The density of states near the Fermi level of films that contain titanium: a screening study

Calculations with PBEsol in the unnamed code are made one candidate at a time to find which of 12 films that contain titanium has a density of states near the Fermi level of 0.74 states/eV per atom, within 0.01 states/eV per atom.

Values of mean nearest-neighbour distance for all candidates are available from previous calculations:

```json
[
  {"candidate": "ZrTiC2(11-20)", "crystal structure": "R-3m", "film": "8.0 Å", "mean nearest-neighbour distance (Å)": 2.1388},
  {"candidate": "Sc3Ti2As5(001)", "crystal structure": "–", "film": "14 Å, Ti at the surface", "mean nearest-neighbour distance (Å)": 2.5803},
  {"candidate": "TiAl4Co(010)", "crystal structure": "Amm2", "film": "3.9 Å", "mean nearest-neighbour distance (Å)": 2.4364},
  {"candidate": "TiAlCoRu(110)", "crystal structure": "F-43m", "film": "6.3 Å", "mean nearest-neighbour distance (Å)": 2.4703},
  {"candidate": "Hf2Ti2C3N(11-20)", "crystal structure": "R-3m", "film": "7.9 Å", "mean nearest-neighbour distance (Å)": 2.1175},
  {"candidate": "HfTiNbN3(11-20)", "crystal structure": "P3m1", "film": "4.6 Å", "mean nearest-neighbour distance (Å)": 2.0918},
  {"candidate": "Hf4Ti2Ta9(001)", "crystal structure": "–", "film": "9 Å, Ti at the surface", "mean nearest-neighbour distance (Å)": 2.7005},
  {"candidate": "Th3Ti2N5(001)", "crystal structure": "–", "film": "13 Å, Ti at the surface", "mean nearest-neighbour distance (Å)": 2.1885},
  {"candidate": "TiSi(110)", "crystal structure": "Pnma", "film": "7.9 Å", "mean nearest-neighbour distance (Å)": 2.4305},
  {"candidate": "Hf2TiN3(100)", "crystal structure": "P2_1/m", "film": "16.2 Å", "mean nearest-neighbour distance (Å)": 2.1247},
  {"candidate": "Ti5Al12Co5Ge8(010)", "crystal structure": "–", "film": "10 Å, Ge at the surface", "mean nearest-neighbour distance (Å)": 2.5117},
  {"candidate": "Ti5Al12Co5Si8(010)", "crystal structure": "–", "film": "10 Å, Si at the surface", "mean nearest-neighbour distance (Å)": 2.4608}
]
```

Earlier results for films that contain titanium show that a larger mean nearest-neighbour distance mostly comes with a higher density of states near the Fermi level. This trend guides the choice of candidates.

The calculation for HfTiNbN3(11-20), chosen first, gives a density of states near the Fermi level of 0.60 states/eV per atom.

The value lies below the target, so Th3Ti2N5(001), whose mean nearest-neighbour distance is larger at 2.1885 Å, is calculated next. It gives 0.73 states/eV per atom.

This lies inside the tolerance, which identifies this crystal as the one sought.